### Search among crystals that contain vanadium for a given net spin moment per atom

I am looking for a crystal among 14 crystals that contain vanadium whose net spin moment per atom is 0.400 μB, give or take 0.020 μB. Each candidate is calculated separately with PBEsol in VASP 6.6.1. Before these calculations, all structures had been relaxed with PBE.

The table below lists the density of states near the Fermi level of each candidate from earlier calculations.

| candidate | structure | DOS within 0.2 eV of the Fermi level (states/eV per atom) |
|---|---|---|
| VCrO3 | R3c | 0.51 |
| VTeO | Cmmm | 0.76 |
| V3Fe3Sn2 | P-6m2 | 0.83 |
| SrVZnO4 | I4mm | 0.50 |
| Zr2VCN2 | Immm | 0.49 |
| Ca2VSbO6 | I4/m | 0.49 |
| TaV2MoO6 | R3 | 0.42 |
| VCo3N | Pm-3m | 1.15 |
| VCr3C4 | Pmmm | 0.94 |
| VMoO5 | Amm2 | 0.37 |
| VBiO3 | R3m | 0.61 |
| VPt3 | Cu3Au type | 1.13 |
| Sc2V2SiGe | P4mm | 0.97 |
| VO2 | P4_2/mnm | 0.52 |

I picked the candidate using earlier results for crystals that contain vanadium, where the net spin moment per atom is mostly larger when the density of states near the Fermi level is higher.

First run: VTeO, giving 0.464 μB. That is too high, so the next candidate should have a lower density of states near the Fermi level. I chose VO2, whose density of states near the Fermi level is 0.52 states/eV per atom. It gives 0.334 μB. The straight line through the last two results meets the target near a density of states near the Fermi level of 0.64 states/eV per atom, so I ran VBiO3, whose density of states near the Fermi level of 0.61 states/eV per atom is the closest left. It gives 0.399 μB. This is the crystal I was looking for, so the search ends here.